Finding the biaxial strain in the (001) plane at which In3BiAsP (Pm) reaches a target mean nearest-neighbour distance

For In3BiAsP (Pm), the biaxial strain in the (001) plane is varied until the mean nearest-neighbour distance comes to 2.662 Å, within 0.001 Å. The calculations use SevenNet-0 in SevenNet. Only the settings -1.6, -0.8, 0, +0.8 and +1.6 % are available for runs.

At 0 %, the result is 2.673 Å.

Because stretching a crystal usually moves its atoms apart, a value that is too high calls for a move toward -0.8 %. That run gives 2.667 Å.

The last two results, joined by a straight line, reach the target at about -1.47 %. At -1.6 %, the nearest available setting, the result is 2.662 Å.

That meets the target of 2.662 Å. Search complete.

The runs are summarized below in the order in which they were performed.

```json
[
  {"strain (%)": 0, "mean nearest-neighbour distance (Å)": 2.673},
  {"strain (%)": -0.8, "mean nearest-neighbour distance (Å)": 2.667},
  {"strain (%)": -1.6, "mean nearest-neighbour distance (Å)": 2.662}
]
```